**The density of Ge2Sb2Se5 (Cm) and the share of Se replaced by S needed to reach a given value**

We now ask at which share of Se replaced by S the density of Ge2Sb2Se5 (Cm) reaches 5.407 g/cm³, to within 0.060 g/cm³, and we answer this with calculations using LDA in VASP 6.6.1. Here the choice is limited: a run can be performed at 0, 40, 60, 80 and 100 %, and at no other setting.

The search opens with a run at 100 %, which gives 4.620 g/cm³. A value that is too low at an end of the range tells us which way to go, since settings exist on one side only. The next step is 80 %, and this run gives 4.901 g/cm³.

Fitting a straight line to the last two points, we expect the target at about 44 %, so the next run is at 40 %, the nearest available setting. It yields 5.412 g/cm³. That falls within the tolerance, so no further runs are needed, and the search is complete after three runs.

The following table brings together the runs from the preceding discussion, arranged in the order in which they were done.

| share replaced (%) | density (g/cm³) |
|---|---|
| 100 | 4.620 |
| 80 | 4.901 |
| 40 | 5.412 |